This brief seeks the share of Na replaced by Li that brings the band gap of NaVO3 (C2/c) to 4.83 eV within 0.04 eV, using HSE06 in VASP 6.6.1. Each structure had first been relaxed with PBEsol. No settings other than 0, 25, 50, 75 and 100 % are available for calculation.

The search starts at 75 %, which gives 4.60 eV. This is too low, and one run does not show which way to move, so a second run is made at 25 %. It gives 4.70 eV. The direction is right, the step too small. A run further on, at 0 %, yields 4.81 eV. The result is close enough to the target, and no further runs are needed.